## Screening of crystals of space group I4/m for a chosen value of the formation energy

Using the unnamed code at the PBEsol level, I search 10 crystals of space group I4/m for a formation energy of -0.473 eV/atom, with a tolerance of 0.100 eV/atom, calculating one candidate at a time. The mean atomic mass is already known for every candidate and is listed below.

```json
[
  {"candidate": "Sr2TiRuO6", "mean atomic mass (u)": 42.0},
  {"candidate": "CdSn4Se5", "mean atomic mass (u)": 98.2},
  {"candidate": "Ta5Sb4", "mean atomic mass (u)": 154.6},
  {"candidate": "Ba4MgO5", "mean atomic mass (u)": 65.4},
  {"candidate": "Sr2HfRuO6", "mean atomic mass (u)": 55.1},
  {"candidate": "CoAu4", "mean atomic mass (u)": 169.4},
  {"candidate": "Sn4S5", "mean atomic mass (u)": 70.6},
  {"candidate": "Sr2ZrRuO6", "mean atomic mass (u)": 46.4},
  {"candidate": "ZrO2", "mean atomic mass (u)": 41.1},
  {"candidate": "Sr2ZrTaO6", "mean atomic mass (u)": 54.3}
]
```

I guide the selection by a trend seen in earlier results for crystals of space group I4/m: a higher mean atomic mass mostly comes with a higher formation energy.

A first calculation for Sr2ZrRuO6 yields -2.636 eV/atom. With the result below the target, I move to CdSn4Se5, whose mean atomic mass of 98.2 u is higher. The calculation gives -0.445 eV/atom. I therefore take this crystal as the one I was looking for, since its result meets the target within the tolerance. In total I made two runs.